## Search over pressure for a target density in ZrHf2Se4S2 (Cm)

Calculations with PET-MAD-S 1.6+D3(BJ) in UPET determine at which pressure the density of ZrHf2Se4S2 (Cm) comes to 6.3 g/cm³ within 0.1 g/cm³. The available settings are limited to 0, 2, 4 and 8 GPa.

The first run, at 4 GPa, gives 6.9 g/cm³. The current value is too high. Since pressure raises the density, the next run uses 2 GPa and gives 6.6 g/cm³. From a straight line through the two most recent runs, the target lies at roughly 0.0 GPa. At 0 GPa, the closest available setting, we find 6.3 g/cm³. The search therefore ends after three runs, since the result falls within the tolerance.